Calculations with PBE in GPAW 26.7.0 are run on 12 crystals that contain antimony, one after the other, until one has an elastic constant C12 of 14 GPa within 1 GPa. The following table gives the mean nearest-neighbour distance of every candidate. The values come from earlier calculations.

| candidate | structure | mean nearest-neighbour distance (Å) |
|---|---|---|
| AlGaSbAs | P3m1 | 2.549 |
| AlGa2Sb3 | I-4m2 | 2.690 |
| Al2GaSb2As | P3m1 | 2.589 |
| NaSnSb | P6_3mc | 3.050 |
| Al2GaSb2As | I-4m2 | 2.602 |
| GaAlSb2 | R3m | 2.690 |
| K2Ca2SbAs | P4mm | 3.174 |
| Al2SbAs | R3m | 2.541 |
| Al3Sb2P | I-4m2 | 2.561 |
| Al2SbAs | P3m1 | 2.544 |
| YSb | rock salt | 3.097 |
| CaSb2O6 | Fm-3m | 2.053 |

Earlier data on crystals that contain antimony show a trend. A larger mean nearest-neighbour distance mostly comes with a lower elastic constant C12.

The first candidate is AlGaSbAs. Its elastic constant C12 comes out at 36 GPa.

The value is above the target, so we pick a larger mean nearest-neighbour distance. NaSnSb has 3.050 Å and gives 14 GPa.

This meets the target of 14 GPa. The search ends here.